We looked for a crystal among 8 crystals of space group P3_221 whose Debye temperature is 323.8 K, with a tolerance of 10.0 K. Each candidate was calculated in turn with PBEsol in GPAW 26.7.0. The table below lists the mean nearest-neighbour distance of each candidate, taken from earlier calculations.

```
candidate  mean nearest-neighbour distance (Å)
SiS2                                    2.1478
S                                       2.0784
Te                                      2.9037
Se                                      2.4426
SiO2                                    1.6304
SiSe2                                   2.3050
GeO2                                    1.7692
AlNO4                                   1.4377
```

Among crystals of space group P3_221, earlier results show that a lower Debye temperature is mostly found where the mean nearest-neighbour distance is larger. This guided our choice.

The first candidate is SiO2, and its Debye temperature comes out as 535.4 K.

The value is above the target, so we picked SiSe2, which has a larger mean nearest-neighbour distance (2.3050 Å). Its result is 185.9 K.

Following a straight line through the last two points, the target should be at a mean nearest-neighbour distance of roughly 2.0388 Å. S (2.0784 Å) is the closest remaining candidate, and it gives 209.8 K.

That falls short of the target. Moving to a smaller mean nearest-neighbour distance, we tried GeO2 at 1.7692 Å, which gives 321.6 K.

That is close enough, so this is the one.